The aim was to identify which of 12 crystals that contain molybdenum had a density of 5.764 g/cm³ within 0.070 g/cm³. Candidates were calculated one after the other with PBE+D3(BJ) in the unnamed code.

The previously known mean atomic mass of the candidates is tabulated below.

| candidate | structure | mean atomic mass (u) |
|---|---|---|
| ReW2MoS8 | P-6m2 | 75.5 |
| MoSeS | P3m1 | 69.0 |
| W3MoSe12 | P4 | 99.7 |
| MoTeSe | P-6m2 | 100.8 |
| ReMoSe4 | P-6m2 | 99.7 |
| WMo3S8 | Pmm2 | 60.7 |
| TaMoSe2S2 | P-6m2 | 83.2 |
| MoSeS | R3m | 69.0 |
| ReMoSe2S2 | P3m1 | 84.0 |
| W3MoS8 | P-6m2 | 75.3 |
| NbW2MoS8 | Pmm2 | 67.8 |
| NbMoSe2S2 | P3m1 | 68.5 |

Earlier results for crystals that contain molybdenum showed that those with a higher mean atomic mass mostly had a higher density. This trend guided the choice of candidates. For W3MoS8, calculated first, the density came out as 7.188 g/cm³. To lower the result, we selected WMo3S8, whose mean atomic mass of 60.7 u was lower, and obtained 5.809 g/cm³. The calculation for WMo3S8 gave 5.809 g/cm³, which met the target of 5.764 g/cm³. In total, two runs were needed.